Search of crystals that contain cobalt for a given density of states near the Fermi level

Search across 8 crystals that contain cobalt. Target density of states near the Fermi level: 0.99 states/eV per atom ± 0.01 states/eV per atom. Each candidate is run with PBEsol in SIESTA. Earlier calculations supply mean nearest-neighbour distance for all candidates, listed below.

<table>
<tr><th>candidate</th><th>structure</th><th>mean nearest-neighbour distance (Å)</th></tr>
<tr><td>CoAg</td><td>R-3m</td><td>2.681</td></tr>
<tr><td>MnCoSn4</td><td>I422</td><td>2.733</td></tr>
<tr><td>TiCoSi3Ge</td><td>C2</td><td>2.528</td></tr>
<tr><td>Co3PtSi4</td><td>R3</td><td>2.349</td></tr>
<tr><td>Li2CoCuO4</td><td>I-4m2</td><td>1.940</td></tr>
<tr><td>FeCo2Pd5</td><td>Pm</td><td>2.562</td></tr>
<tr><td>AlCoW</td><td>P3_112</td><td>2.590</td></tr>
<tr><td>Ta2CoNi</td><td>Pmmm</td><td>2.658</td></tr>
</table>

Earlier results on crystals that contain cobalt show a trend: where mean nearest-neighbour distance is larger, density of states near the Fermi level is mostly higher. Candidates are chosen with this in mind.

1. CoAg is run first and gives 1.10 states/eV per atom.
2. Result too high. Next candidate FeCo2Pd5, mean nearest-neighbour distance 2.562 Å, smaller than before. Result 0.90 states/eV per atom.
3. A straight line through the last two results puts the target at a mean nearest-neighbour distance of about 2.616 Å. Closest remaining: AlCoW (2.590 Å), giving 0.72 states/eV per atom.
4. AlCoW goes the wrong way. Mean nearest-neighbour distance alone does not decide the outcome. Result too low. Next candidate Ta2CoNi, mean nearest-neighbour distance 2.658 Å, larger than before. Result 0.99 states/eV per atom.

Match found after four runs: this is the crystal that was sought.